# Exercise: matching a band gap within a set of crystals of space group Pbcm

Suppose a band gap of 3.60 eV is required, within 0.20 eV. Which of 8 crystals of space group Pbcm provides it? We calculate candidates one at a time, using VASP with r2SCAN. The table gives the known mean atomic mass of the candidates.

| candidate | mean atomic mass (u) |
|---|---|
| CsAsO2 | 60 |
| AlAg | 67 |
| KTeCN | 48 |
| FeGePb | 112 |
| KSeCN | 36 |
| KCSN | 24 |
| RbAsO2 | 48 |
| CsCSN | 48 |

Since earlier results for crystals of space group Pbcm show that a higher mean atomic mass mostly comes with a smaller band gap, the mean atomic mass serves as a guide. For CsCSN, the first candidate, the result is 4.54 eV. To bring the value down, CsAsO2 is calculated (mean atomic mass 60 u, higher): 4.23 eV. To bring the result down, the search picks a crystal with a higher mean atomic mass: AlAg (67 u). It gives 0.00 eV. Taken together, the results so far and the rule that guided the search place the wanted crystal at a mean atomic mass between 60 u and 67 u. None of the untried candidates falls in that interval, so the search ends here without a match. The closest result was that of CsAsO2, at 4.23 eV.